Finding the pressure that gives ScGa3N4 (P-6m2) the lattice parameter a I want

To find the pressure at which ScGa3N4 (P-6m2) has a lattice parameter a of 3.406 Å (within 0.001 Å), I ran a series of LDA calculations with SIESTA. Keep in mind that the available settings are limited to 0, 1.5, 3, 4.5 and 6 GPa.

Starting at 3 GPa, the calculation yields 3.419 Å. Because pressure usually shortens the lattice parameters, a result that is too high points toward 4.5 GPa. Running that setting gives 3.412 Å.

Following a linear estimate based on the last two runs, the target lies near 5.8 GPa. The nearest available choice, 6 GPa, gives 3.406 Å. That falls within the tolerance, so no further runs are needed.